The volume per atom of Si3Ge4Sn3 (R3m) should come to 26.5 Å³, within 0.1 Å³. The question is which biaxial strain in the (11-20) plane achieves this, and GFN1-xTB calculations in tblite 0.8.0 settle it. The calculations could be run only at 0, +1, +2 and +3 %.

A first run at 0 % returns 25.6 Å³. A known effect guides the next step: stretching a crystal usually gives it more volume. The value so far is too low. So the search moves to +1 %. That run gives 25.9 Å³. The last two runs define a straight line. It hits the target at roughly +3.0 %. At +3 %, the nearest setting, the value is 26.5 Å³. That counts as a match for 26.5 Å³. The search stops after three runs.